## The longitudinal speed of sound of crystals that contain silicon and the search for a given value

Among 13 crystals that contain silicon, I looked for one with a longitudinal speed of sound of 6.8 km/s, within 0.1 km/s, calculating the longitudinal speed of sound with PBEsol in VASP 6.6.1 for one candidate at a time.

The table below lists the volume per atom of each candidate, as known from earlier calculations.

| candidate | structure | volume per atom (Å³) |
|---|---|---|
| Si2Ge3Sn | Cm | 23.7 |
| MoSiAs | P4/nmm | 15.1 |
| Si9Ge | I-4 | 20.3 |
| TaNbSi2 | P4/mmm | 16.6 |
| HfTaSi2 | P4/mmm | 17.5 |
| ScInSiGeO7 | P1 | 12.2 |
| MnCdCoSi | P4mm | 12.9 |
| ZnSiSbP | I2_12_12_1 | 22.6 |
| Ti2IrSi2 | P4/mbm | 14.4 |
| Mg8SiSn3 | Pm-3m | 24.4 |
| ZrPd2Si2 | I4/mmm | 15.6 |
| HfPdSi | half-Heusler | 18.0 |
| ZrTi2SiO8 | Cmmm | 10.3 |

The search was guided by a trend seen in earlier results for crystals that contain silicon, namely that a larger volume per atom mostly comes with a lower longitudinal speed of sound.

For HfTaSi2, the first candidate, the result was 4.8 km/s. The result being too low, the next candidate was ZrTi2SiO8, which has a smaller volume per atom (10.3 Å³). It gave 9.2 km/s. The last two results, taken on a straight line, point to a volume per atom of about 14.2 Å³. With 14.4 Å³, Ti2IrSi2 comes nearest of the remaining candidates, and its result was 6.7 km/s. This is the crystal I was looking for, so the search ends here.